A search of crystals of space group P6_222 for a specified formation energy

Which of 10 crystals of space group P6_222 has a formation energy of -1.51 eV/atom, within 0.10 eV/atom? We calculated the formation energy with SevenNet-l3i5 in SevenNet, one candidate at a time. Values of the mean nearest-neighbour distance from earlier calculations are collected for all candidates in the following table.

```
candidate	mean nearest-neighbour distance (Å)
SnO2	1.95
LaAl2B	2.43
TiO2	1.82
TaSi2	2.58
SiO2	1.62
CO2	1.40
CrSi2	2.47
LaPt2B	2.38
Mg2Cu	2.70
Mg2Pt	2.74
```

Among crystals of space group P6_222, a larger mean nearest-neighbour distance has mostly been found together with a higher formation energy in earlier results, and the selection of candidates was guided accordingly.

We began with TaSi2, for which the formation energy is -0.48 eV/atom. The value lies above the target. The next candidate, SnO2, has a smaller mean nearest-neighbour distance of 1.95 Å and gives -1.24 eV/atom. A straight line through the two most recent results meets the target at a mean nearest-neighbour distance near 1.73 Å. The nearest remaining candidate, TiO2 with 1.82 Å, gives -3.01 eV/atom. The search concluded without a match. On the basis of the results obtained and the rule that guided the selection, the desired crystal should have a mean nearest-neighbour distance between 1.82 Å and 1.95 Å, but none of the untried candidates falls within this interval. The closest result was that of SnO2, at -1.24 eV/atom.